Finding the strain along [110] under uniaxial stress that gives Si (I4_1/amd) a chosen uniaxial stress

For Si (I4_1/amd), the question is which strain along [110] under uniaxial stress brings the uniaxial stress to 2.312 GPa within 0.500 GPa. Calculations with PBEsol in Quantum ESPRESSO were used to find out. Only a fixed set of settings was available for the calculations, namely -2.4, -1.2, +1.2 and +2.4 %, so the answer has to be one of these.

The search began with a run at -1.2 %, giving -2.611 GPa.

It is known that more stretching needs more tensile stress. As the result up to this point was too low, this pointed towards +1.2 %, which gave 1.990 GPa.

This lies close enough to the target of 2.312 GPa, and the search was therefore stopped after two runs.